The goal is a mean nearest-neighbour distance of 2.43 Å, within 0.03 Å, found among 10 crystals of space group P3m1. The mean nearest-neighbour distance of each candidate is calculated in turn with revPBE+D3(BJ) in CP2K. The mean atomic mass of each candidate is known in advance and listed here.

| candidate | mean atomic mass (u) |
|---|---|
| CdPbTeSe | 131.5 |
| Si3Ge2PbC2 | 57.6 |
| ZnSnN2 | 53.0 |
| ZnGeN2 | 41.5 |
| InB2AsP2 | 45.6 |
| ZnSiN2 | 30.4 |
| Zn2Hg2SeS3 | 88.4 |
| Cd2SeS | 84.0 |
| Al2InAsP2 | 50.9 |
| CdHgTeSe | 129.9 |

The choice is guided by earlier results for crystals of space group P3m1. There, crystals with a higher mean atomic mass mostly had a larger mean nearest-neighbour distance.

We start with CdPbTeSe and get 2.80 Å. That is too high, so next is a crystal with a lower mean atomic mass. This is Zn2Hg2SeS3, at 88.4 u, and it gives 2.41 Å. That fits the target of 2.43 Å. The crystal is found after two runs.